Goal: find which of 15 crystals that contain calcium has a Debye temperature of 461.23 K, within 10.00 K. We calculate the Debye temperature one candidate at a time with PBEsol in VASP 6.6.1. From earlier calculations we already know the volume per atom for every candidate. Here they are:

| candidate | volume per atom (Å³) |
|---|---|
| CaPb3S4 (Pm-3m) | 24.994 |
| SrCa2Te3 (P-3m1) | 32.843 |
| BaCa3S4 (Pm-3m) | 25.244 |
| BaCaHf2O6 (P4/mmm) | 13.872 |
| NaCaP (P-62m) | 22.226 |
| Ca2WMoO8 (I-4) | 12.818 |
| CsCaF3 (cubic perovskite) | 18.196 |
| Ca6SiSnO2 (P4/mmm) | 21.048 |
| Ca2PI (R-3m) | 28.632 |
| SrCa3Te4 (Pm-3m) | 32.581 |
| Ca2BrN (R-3m) | 19.875 |
| CaY2TeSe3 (Pm) | 28.975 |
| SrCaMn2O6 (Fm-3m) | 10.604 |
| CaTi2PbO6 (Pmm2) | 12.559 |
| SrCa (P4/mmm) | 46.263 |

In earlier results for crystals that contain calcium, those with a larger volume per atom mostly showed a lower Debye temperature. So we lean on the volume per atom when choosing. We started with SrCaMn2O6. Its Debye temperature comes out at 692.03 K. Too high, so we chose Ca2PI, with a larger volume per atom of 28.632 Å³. It gives 279.40 K. Drawing a straight line through the two latest points suggests a volume per atom near 20.688 Å³. So next is Ca6SiSnO2 (21.048 Å³): 467.39 K. So this crystal is the one the search was after. Done after three runs.